At what biaxial strain in its plane does Hf2SnSe3S3 (single layer) get a band gap of 1.36 eV, within 0.01 eV? Calculations with HSE06@PBE in GPAW answer that. Before these runs, all structures were relaxed with r2SCAN. As for the grid, it covers -3, -1.5, 0, +1.5 and +3 % and nothing in between, since no other settings could be run.

The first run, at 0 %, gives 1.30 eV. The result falls short, but one point can't tell which way to move. At −3 %, the second run gives 1.16 eV. From a linear estimate through the last two runs, the target should be near +1.3 %. The closest available setting, +1.5 %, gives 1.35 eV. That matches 1.36 eV within tolerance, so the search is done.